To establish the biaxial strain in the (0001) plane that gives WN (wurtzite) a Fermi velocity of 4.131 ×10⁵ m/s, within 0.020 ×10⁵ m/s, a series of PBEsol calculations is run in VASP. Calculations are available only at -3.6, -2.4, -1.2 and 0 %.

At 0 %, the starting point, the calculation gives 3.993 ×10⁵ m/s. A value that is too low at the very edge of the range leaves only one direction open. Accordingly, -1.2 % is tried next, with a result of 4.125 ×10⁵ m/s. With this result inside the tolerance, the search is complete after two runs.